Which of 16 point defects in crystals that contain molybdenum reaches a change in volume per atom of -0.961 %, within 0.200 %, is settled by calculation. With PET-OMat-S+D3(BJ) in UPET, the candidates are treated one at a time. For each candidate, the distance to the site's neighbours is already known from previous calculations, and the table below gathers them.

```
candidate,crystal structure,defect,mean distance to neighbours (Å)
MoS2,P6_3/mmc,"Zn-doped, cell of 54 atoms",2.466
MoSe2,P6_3/mmc,"Bi-doped, −3% biaxial strain in the (0001) plane, cell of 24 atoms",2.789
SrMoO4,I4_1/a,"Ba-doped, cell of 48 atoms",2.709
Mo4TeSe3S4,P3m1,"In-doped, cell of 36 atoms",2.782
W3MoSe3S5,Cm,20% P,2.450
WMo3S8,Imm2,"Bi-doped, cell of 24 atoms",2.659
MoSeS,P3m1,25% Br,2.682
W2Mo2Se5S3,P3m1,"In-doped, cell of 36 atoms",2.680
Mo2TeSe3,P3m1,"Ta-doped, cell of 24 atoms",2.570
WMoTe2Se2,P-6m2,"25% Bi, +1.2% biaxial strain in the (0001) plane",2.914
WMo3Se5S3,P3m1,"As-doped, cell of 36 atoms",2.563
WMo3Se8,Pmm2,"Fe-doped, cell of 24 atoms",2.456
WMo2Se3S3,Cm,11.1% P,2.453
WMo3Te4Se4,P3m1,"I-doped, cell of 36 atoms",2.713
WMoSeS3,P3m1,16.7% Bi,2.969
W2Mo3Se7S3,Cm,"Cl-doped, cell of 30 atoms",2.469
```

The choice is guided by what earlier results show for point defects in crystals that contain molybdenum: a larger distance to the site's neighbours usually comes with a larger change in volume per atom. The first candidate is WMoSeS3 with 16.7% Bi, whose change in volume per atom comes out as 4.913 %. To bring the value down, we move to a smaller distance to the site's neighbours and take W3MoSe3S5 with 20% P, at 2.450 Å. The calculation gives -0.975 %. Since the result is within the tolerance, the search has found its crystal.